The task is to find which of 12 sheets that contain tellurium has a work function of 5.31 eV, within 0.02 eV. The work function is calculated one candidate at a time with PBE+D3(BJ) in the unnamed code.

From earlier calculations, the mean nearest-neighbour distance of each candidate is already known:

| candidate | form | mean nearest-neighbour distance (Å) |
|---|---|---|
| TiVTe4 | 2 layers | 2.710 |
| GaTlTeS | 2 layers | 2.605 |
| MoTe2 | 2 layers | 2.732 |
| In2Te3 | parallel, Te over Te | 2.932 |
| MoTeSe | 3 layers | 2.604 |
| TiTe2 | 2 layers | 2.752 |
| WTe2 | single layer | 2.748 |
| ZrTi2SnTe8 | single layer | 2.802 |
| Hf4Te6SeS | single layer | 2.738 |
| ZrHfTe2Se2 | 4 layers | 2.741 |
| WMoTe4 | 2 layers | 2.740 |
| TaGaTe4 | 3 layers | 2.746 |

Among sheets that contain tellurium, a larger mean nearest-neighbour distance has mostly gone with a larger work function in earlier results. I used that to guide the choice.

1. Starting with TiTe2, the calculated work function is 4.82 eV.
2. That is too low, so the next candidate should have a larger mean nearest-neighbour distance: In2Te3, with a mean nearest-neighbour distance of 2.932 Å. It gives 5.31 eV.

This is close enough to the target of 5.31 eV, so the search ends here, after two runs.